The aim is to find the thickness of a film with (11-20) faces at which the minimum direct gap of AgHF2 (R-3m) reaches 2.04 eV, to within 0.04 eV. The minimum direct gap is calculated with PBE in VASP 6.6.1. Each structure had first been relaxed with PBEsol. Calculations are available only at the following settings: 3.7, 5.6, 7.4 and 9.3 Å.

At 7.4 Å, the first run yields 1.90 eV.

This is too low, and one run does not show which way to move, so a second run is made at 5.6 Å. It gives 2.04 eV. That is close enough to 2.04 eV, and no further runs are made. In total two runs were needed.